## Value of the pressure for a chosen mean nearest-neighbour distance in In3Sb2N (Immm)

At which pressure does the mean nearest-neighbour distance of In3Sb2N (Immm) reach 2.533 Å, within 0.001 Å? LDA calculations in SIESTA answer this. Calculations are available only at the following settings: 0, 1.5, 3 and 4.5 GPa.

The search begins at 0 GPa, with a result of 2.545 Å. The result is too high, and because pressure usually brings the atoms closer together, the next setting is 3 GPa. It yields 2.532 Å. The result meets the target of 2.533 Å within the tolerance, so no further run is needed. The search took two runs.